We are looking for a minimum direct gap of 4.1 eV, within 0.1 eV, among 11 crystals of three elements. The minimum direct gap is calculated for one crystal at a time, with DD-r2SCANH in the unnamed code. A relaxation with r2SCAN provided the crystal structures for these calculations. We already know the mean atomic mass of every candidate, as listed below.

```
candidate  structure  mean atomic mass (u)
Al2Ga3As5        R3m                  63.8
TiZnN2          P3m1                  35.3
AgGaS2         I-42d                  60.4
HfCdN2      I4_1/amd                  79.7
MgCd2Te3        Imm2                 105.3
Al2In3Sb5        R3m                 100.7
Al2Ga3P5         R3m                  41.8
CaTiN2          P3m1                  29.0
ZnSnO3           R3c                  46.4
Al2In3As5        R3m                  77.3
Al2Ga3N5         R3m                  33.3
```

Earlier results for crystals of three elements show that those with a higher mean atomic mass mostly have a smaller minimum direct gap. We use this to guide the choice.

As a first try we take HfCdN2. The calculated minimum direct gap is 2.8 eV.

Since the result is too low, ZnSnO3 comes next. Its mean atomic mass of 46.4 u is lower. The calculation gives 4.1 eV.

That matches the target of 4.1 eV, so the search ends with this crystal.